We searched 10 crystals that contain iodine for one with a band gap of 0.84 eV, within 0.20 eV, calculating the band gap of each candidate in turn with PBE+D3(BJ) in GPAW. The calculations started from crystal structures that had been relaxed with PBEsol. For all candidates, the mean atomic mass was available in advance, as listed in the following table.

```
candidate,mean atomic mass (u)
Rb2SeI3Cl3 (R3m),81.88
Cs2AgSbI6 (Fm-3m),125.69
Ag5I2Cl3 (Immm),89.95
LiI (rock salt),66.92
LiI (zinc blende),66.92
Mg2AsI (R3m),62.61
Cs2GeSnI6 (P4/m),121.86
CsPbI3 (P4/mbm),144.16
NaI (rock salt),74.95
Li2SnPbI6 (P4/mmm),110.12
```

We used a trend seen in earlier results for crystals that contain iodine: a higher mean atomic mass mostly went with a smaller band gap.

The first candidate was Li2SnPbI6, whose band gap came out at 0.51 eV. With the result too low, we chose Ag5I2Cl3, whose mean atomic mass of 89.95 u was lower. Its calculation gave 0.76 eV. This was the crystal in question, found after two runs.